The mean nearest-neighbour distance of Nb3WO8 (Cmmm) is to be brought to 1.9781 Å, within 0.0010 Å, by choosing the pressure. r2SCAN calculations in VASP 6.6.1 are used. The possible settings are 0, 3, 6, 9 and 12 GPa. Values between them were not calculated.

The first run, at 0 GPa, gives 1.9943 Å. The result so far was too high. Since pressure usually brings the atoms closer together, the next run used 3 GPa. It gave 1.9863 Å. The last two runs define a straight line. It meets the target at about 6.1 GPa. The next run is at 6 GPa, the nearest setting. The result is 1.9786 Å. The result lies within the tolerance. No further runs were needed.